We look for a substitution energy of 1.109 eV, within 0.100 eV, among 10 chlorine-doped crystals that contain carbon. Each candidate is calculated in turn with PBEsol in VASP 6.6.1. For each candidate, the distance to the site's neighbours is already available from earlier work. The table lists them.

| candidate | crystal structure | defect | mean distance to neighbours (Å) |
|---|---|---|---|
| In2TeC | R3m | Cl-doped, cell of 28 atoms | 2.8892 |
| In2Fe2SeC | P4mm | Cl-doped, cell of 24 atoms | 2.2262 |
| ZrTiCN | P4mm | Cl-doped, cell of 32 atoms | 2.4480 |
| Pb2CBr2O3 | P4/mbm | Cl-doped, cell of 32 atoms | 3.4986 |
| Ti4TaAl2C3 | R3m | Cl-doped, cell of 40 atoms | 2.2715 |
| ZrHfC2 | R-3m | Cl-doped, cell of 28 atoms | 2.5203 |
| MoCS | Cmc2_1 | Cl-doped, cell of 36 atoms | 2.1694 |
| Zr2InC | P6_3/mmc | Cl-doped, cell of 32 atoms | 2.4457 |
| Zr4CN3 | P2/m | Cl-doped, cell of 32 atoms | 2.4844 |
| SiC | P6_3mc | Cl-doped, cell of 32 atoms | 2.3730 |

Earlier results for chlorine-doped crystals that contain carbon show that those with a larger distance to the site's neighbours mostly have a lower substitution energy. This guides the choice of the next candidate. Candidate 1 is Cl-doped Zr2InC. The calculation gives 0.975 eV. Since the value lies below the target, we take Cl-doped Ti4TaAl2C3, whose distance to the site's neighbours is smaller at 2.2715 Å. Its result is 1.148 eV. Since this lies within the tolerance, the search ends with this crystal.